The task was to determine the pressure that brings the volume per atom of Ti2NbVO8 (Cmm2) to 10.225 Å³ within 0.040 Å³. I used PBEsol in Quantum ESPRESSO for this. The calculations can only be carried out at 0, 3, 6 and 12 GPa, so the answer is limited to these settings.

The starting point was 0 GPa, where the result was 10.568 Å³. With the result too high, I relied on the fact that pressure lowers the volume per atom. That points towards 3 GPa, which gave 10.432 Å³. A linear estimate from the last two runs places the target at about 7.6 GPa. I ran the nearest available setting, 6 GPa, and obtained 10.305 Å³. The last step went the right way but not far enough, so I went further, to 12 GPa. It gave 10.081 Å³. I was not able to find a setting that reaches the target. The results for 6 GPa and 12 GPa, which are adjacent among the available settings, bracket 10.225 Å³ without either being within the tolerance. The closest result is that of 6 GPa, 10.305 Å³. On a straight line between the two, the target would be reached at about 8.1 GPa.